### Finding the right mean nearest-neighbour distance among crystals of two elements

Which of 12 crystals of two elements had a mean nearest-neighbour distance of 2.774 Å, within 0.040 Å? The mean nearest-neighbour distance was calculated for one candidate at a time with r2SCAN+D3(BJ) in the unnamed code.

The known mean atomic mass of the candidates is shown in the following table.

```
candidate         mean atomic mass (u)
SiC (R3m)                           20
SiTe2 (C2/c)                        94
TiTe2 (R3m)                        101
CdS (P6_3mc)                        72
GeO2 (rutile)                       35
Zr3Si (P4_2/n)                      75
GeSe2 (C222_1)                      77
ReTe2 (Pnma)                       147
AlN (wurtzite)                      20
NiSe2 (P6_3mc)                      72
SiO2 (CdI2 type)                    20
NbO2 (R3m)                          42
```

Among crystals of two elements, a higher mean atomic mass had mostly gone together with a larger mean nearest-neighbour distance in earlier results. The search made use of this. The search began with SiC, which gave 1.879 Å. That was too low, so the next candidate had a higher mean atomic mass: TiTe2, with 101 u. It gave 2.783 Å. The match was close enough to 2.774 Å, and the search among the crystals ended with this one.